Selection of crystals of space group Pmm2 that contain nitrogen with a given density

Using PET-OMAD-S in UPET 0.3.1, the density of 12 crystals of space group Pmm2 that contain nitrogen is calculated one candidate at a time until one lies within 0.400 g/cm³ of 15.345 g/cm³.

Each candidate's mean atomic mass is known beforehand and is given here.

| candidate | mean atomic mass (u) |
|---|---|
| AlGaAsN | 46.41 |
| TiRuMo2CN | 61.14 |
| NbVN2 | 42.97 |
| Al2Ga2PN3 | 33.30 |
| B4AsN3 | 20.02 |
| Ta5WN6 | 97.72 |
| In4AsN3 | 72.03 |
| Ti2WMoCN | 66.92 |
| Ga4AsN3 | 49.48 |
| Al4AsN3 | 28.11 |
| Ta5MoN6 | 90.40 |
| Y2AlGaN4 | 41.32 |

Among crystals of space group Pmm2 that contain nitrogen, a higher mean atomic mass has mostly gone with a higher density in earlier results, and the search uses this as a guide.

We start with Y2AlGaN4, which gives 5.087 g/cm³. The result falls short of the target. The next candidate therefore has a higher mean atomic mass: Ta5WN6 (97.72 u), which gives 15.390 g/cm³. The crystal matches the target value 15.345 g/cm³ within the tolerance, which ends the search.